For SiGe3 (P3m1), we search for the biaxial strain in the (0001) plane that gives a volume per atom of 22.924 Å³, within 0.080 Å³. Each run uses PBEsol in the unnamed code. The workflow accepts only 0, +1, +2 and +3 % as settings, so the answer has to come from this list.

We begin with 0 %, which gives 21.983 Å³. The current value is too low. Physics tells us that stretching a crystal usually gives it more volume. On that basis we pick +2 % next and get 22.721 Å³. Fitting a straight line to the last two runs puts the target near +2.6 %. We take +3 %, the closest setting, which yields 23.108 Å³. The search ends without a match. The neighbouring settings +2 % and +3 % bracket 22.924 Å³, yet both results miss the tolerance. +3 % comes closest at 23.108 Å³, and linear interpolation between the two puts the target at about +2.5 %.